The aim is to find the biaxial strain in the (001) plane at which the volume per atom of PbS (rock salt) reaches 28.03 Å³, to within 0.10 Å³. The volume per atom is calculated with r2SCAN in GPAW. Calculations are available only at the following settings: -1.5, 0, +1.5 and +3 %.

At 0 %, the first run yields 26.56 Å³. Because stretching a crystal usually gives it more volume, a value that is too low points the search towards +3 %, where the result is 27.97 Å³. As this falls within the tolerance, the search is complete.